A search for a set band gap across crystals that contain sodium

The task is to find which of 12 crystals that contain sodium has a band gap of 2.45 eV, within 0.10 eV. We calculate the band gap one candidate at a time with PBEsol in VASP 6.6.1. The table below lists the mean nearest-neighbour distance of each candidate from earlier calculations.

```
candidate,structure,mean nearest-neighbour distance (Å)
K2Na2H3Cl,I4/mmm,2.574
NaLi5Sb2,P3m1,2.758
KNa4AuSb2,R-3m,3.019
NaFeS2O8,C2/m,1.592
NaScTi2O6,P4/mmm,2.046
NaNbO3,R-3,1.986
NaPt2,cubic Laves,2.795
NaScZn4As4,P2/m,2.541
NaTi2AsC,P4mm,2.254
KNa5Sb2O8,P2,2.137
Na2Li,P-3m1,3.337
Na3LiGa4S8,P-4,2.375
```

Within crystals that contain sodium, a larger mean nearest-neighbour distance mostly means a smaller band gap, as earlier results show. This trend steers the selection.

The first candidate is Na3LiGa4S8, with a band gap of 2.72 eV.

Above target. Next comes K2Na2H3Cl, with a larger mean nearest-neighbour distance (2.574 Å), and the result is 2.50 eV.

The result lies within the tolerance, so this is the crystal we look for, found after two runs.